The aim is to find the biaxial strain in its plane at which the minimum direct gap of Ga2BiSbTe6 (single layer) reaches 1.18 eV, within 0.01 eV. Calculations with GLLB-SC in GPAW 26.7.0 are used to answer this. All crystals were first relaxed with PBE, and the calculations were then performed on the relaxed structures. Runs can be performed at 0, +1.5, +3 and +6 %, and at no settings in between.

At +6 %, the first calculation gives a value of 1.22 eV. The opening run sat at one end of the available settings, and the value it produced was too high. The remaining candidates all lie on one side, so +3 % comes next. Its result is 1.19 eV. That value is close enough to the target of 1.18 eV, and no further runs are needed.